For SiGe (P-6m2), the biaxial strain in the (10-10) plane is changed until the minimum direct gap comes to 0.40 eV, within 0.01 eV. Method: PBE. Program: CP2K 2026.2. Runs are available only at -1.5, -1, -0.5 and 0 %.

First run: 0 %, giving 0.54 eV. The first run sat at an extreme setting and came out too high. That leaves settings on one side only. -0.5 % is next. It gives 0.50 eV.

A linear estimate from the last two runs puts the target at about -1.75 %. The next run is at -1.5 %, the nearest setting. Result: 0.40 eV. This meets the target of 0.40 eV. No further runs.